Finding the pressure at which MgIrAs2 (R3m) reaches a given mean nearest-neighbour distance

The problem is to find the pressure at which the mean nearest-neighbour distance of MgIrAs2 (R3m) reaches 2.4049 Å, within 0.0020 Å. Calculations with PBE in VASP are used to answer it. Runs may be carried out at 0, 1.5, 3, 4.5 and 6 GPa, and at no other settings.

We begin at 0 GPa, which yields 2.4265 Å. As the value found so far is too high and pressure usually brings the atoms closer together, the search continues with 3 GPa. The result at this setting is 2.4057 Å. This value is close enough to 2.4049 Å, and the search is complete after two runs.